### Finding a target surface energy among films that contain calcium

Calculations with PET-OMat-S in UPET are used to identify which of 15 films that contain calcium reaches a surface energy of 1.04 J/m², within 0.05 J/m², by taking the candidates one at a time. From earlier calculations, we know the mean nearest-neighbour distance of each candidate. The values are collected in the table below.

```
candidate        crystal structure    film  mean nearest-neighbour distance (Å)
CaAl2Ge2(10-11)              P-3m1   6.5 Å                                 2.60
SrCaTi2O6(100)               I-42m   8.1 Å                                 2.00
CaSb2(010)                  P2_1/m   6.4 Å                                 3.08
CaCo2Ge2(101)               I4/mmm   7.4 Å                                 2.39
CaFeCoP2(100)                I-4m2   7.6 Å                                 2.30
Ca2Sb(100)                  I4/mmm   4.7 Å                                 3.12
Cs2CaZnBr6(110)              Fm-3m  15.7 Å                                 2.84
CaCo2As2(101)               I4/mmm   7.4 Å                                 2.40
CaMn2P2(11-20)               P-3m1   5.6 Å                                 2.39
CaPd2Ge2(100)               I4/mmm   8.7 Å                                 2.61
SrCaSi(001)                   Pnma   9.0 Å                                 3.03
CaMnFeP2(100)                I-4m2   3.8 Å                                 2.36
CaFe2As2(101)               I4/mmm  11.2 Å                                 2.46
CaLiAs(10-10)                P-62m   6.2 Å                                 2.74
CaGa2C2(110)                  P2/m   5.1 Å                                 2.06
```

Among films that contain calcium, a larger mean nearest-neighbour distance has mostly gone together with a lower surface energy in earlier results, and the search uses this to decide which candidate to try.

Our first calculation is for CaAl2Ge2(10-11), and it returns a surface energy of 0.85 J/m².

The result falls short of the target. We therefore choose CaFe2As2(101), with its smaller mean nearest-neighbour distance of 2.46 Å, and the calculation gives 1.05 J/m².

With that, the search is over, since this crystal matches the target within the tolerance after two runs.